Target: a minimum direct gap of 3.854 eV, within 0.100 eV, among 8 crystals of space group Pnma. Candidates were calculated one by one with WC in GPAW 26.7.0. Before the calculations, the structures were relaxed using PBEsol.

Known values of the mean atomic mass for the candidates are as follows.

\begin{tabular}{lr}
\hline
candidate & mean atomic mass (u) \\
\hline
Bi2Se3 & 130.97 \\
SrHfO3 & 62.82 \\
SiO2 & 20.03 \\
NaMgF3 & 20.86 \\
TiO2 & 26.62 \\
ZrO2 & 41.07 \\
HfO2 & 70.16 \\
PbCl2 & 92.70 \\
\hline
\end{tabular}

Among earlier results for crystals of space group Pnma, those with a higher mean atomic mass mostly have a smaller minimum direct gap, which guides the choice here. We began with ZrO2, which gives 4.262 eV. That is too high, so next is a crystal with a higher mean atomic mass: HfO2, at 70.16 u. It gives 4.769 eV. With HfO2 the result drifted away from the target, against expectation from the mean atomic mass. So the mean atomic mass is not all that counts, and we went on. To bring the value down, a crystal with a higher mean atomic mass is needed. PbCl2, with 92.70 u, gives 3.877 eV. This is the crystal sought, so the search ends here.